For Al3In2P5 (Imm2), we look for the share of P replaced by As that brings the band gap to 1.85 eV, allowing a tolerance of 0.02 eV. Each run is a calculation with HSEsol in the unnamed plane-wave code. The crystal structures were relaxed beforehand with PBEsol. The calculations are limited to a fixed set of settings, namely 0, 40, 60, 80 and 100 %, and no values in between are available.

The first calculation is done at 80 %. It gives 1.49 eV. We are too low, but one run does not show which direction raises the value. A second run at 40 % gives 1.61 eV.

The step helped but fell short, so we push on to 0 %, which yields 1.84 eV. With this the target of 1.85 eV is reached within the tolerance, and the search ends after three runs.